Searching among crystals that contain oxygen for a chosen elastic constant C33

We search 10 crystals that contain oxygen for one with an elastic constant C33 of 150.7 GPa, give or take 10.0 GPa, running MACE-MPA-0 in MACE 0.3.16 for one candidate at a time. The formation energies of the candidates come from earlier calculations and are listed below.

```
candidate,structure,formation energy (eV/atom)
SiO2,rutile,-2.78
ScGaCu2O4,R-3m,-1.97
Na2CdSnO4,P-6m2,-1.48
HgPb2B2O6,R-3m,-1.66
ZnGa2SnO6,P-6m2,-1.52
ZrNb2GeO8,I-42m,-2.61
BeCuO2,I-42d,-1.65
Mg4CdO5,R-3m,-2.47
NaLi7O4,R-3m,-1.53
TiSnPb2O6,P4mm,-2.00
```

Among crystals that contain oxygen, a higher formation energy mostly goes with a lower elastic constant C33, according to earlier results. The search uses this to pick candidates.

The calculation for ScGaCu2O4, our first pick, gives 341.4 GPa.

We need a lower value and turn to Na2CdSnO4, with a higher formation energy of -1.48 eV/atom. It returns 80.3 GPa.

The linear estimate from the last two results points to a formation energy near -1.61 eV/atom. The closest remaining candidate is BeCuO2, at -1.65 eV/atom. Result: 148.7 GPa.

This crystal fits 150.7 GPa, so the search closes after three runs.